### Searching crystals that contain selenium for a target minimum direct gap

Among 12 crystals that contain selenium, we seek one whose minimum direct gap equals 1.770 eV within 0.100 eV. The minimum direct gap is computed with HSE06@PBE in GPAW, for a single candidate per run. The crystal structures had been relaxed with r2SCAN before these calculations. The table below lists the mean atomic mass of each candidate, which is already known.

| candidate | structure | mean atomic mass (u) |
|---|---|---|
| CaSe | rock salt | 59.5 |
| Ba2YInSe5 | Cmc2_1 | 97.0 |
| SrAl2Se4 | Cccm | 65.4 |
| Zn4SeS3 | P3m1 | 54.6 |
| Ge3Te2Se | P-3m1 | 92.0 |
| SnSeS | I2_12_12_1 | 76.6 |
| MgCd6Te6Se | Cm | 110.2 |
| Zn6Te4SeS | C222 | 84.5 |
| SrMoSe4 | I4_1/a | 83.2 |
| CdPbSeS | R3m | 107.7 |
| Pb6Te5Se | P-3m1 | 163.3 |
| Mg4TeSe3 | P-43m | 57.7 |

Among crystals that contain selenium, a higher mean atomic mass mostly goes with a smaller minimum direct gap, as earlier results show. We use this to choose which candidate to calculate.

Run 1: Pb6Te5Se, which gives 1.002 eV. The value falls short of the target. A candidate with a lower mean atomic mass is MgCd6Te6Se (110.2 u), and its result is 1.472 eV. Joining the two latest results by a straight line, we expect the target near a mean atomic mass of 76.5 u. We take SnSeS, whose mean atomic mass of 76.6 u is nearest, and obtain 2.462 eV. From a linear estimate through the two most recent results, the target should lie at a mean atomic mass of about 100.1 u. The next candidate is Ba2YInSe5, with 97.0 u, and it gives 2.005 eV. The last two results, on a straight line, point to a mean atomic mass of roughly 107.5 u. Among those left, CdPbSeS is closest (107.7 u). Result: 1.797 eV. The search is complete: this is the crystal we were after, found after five runs.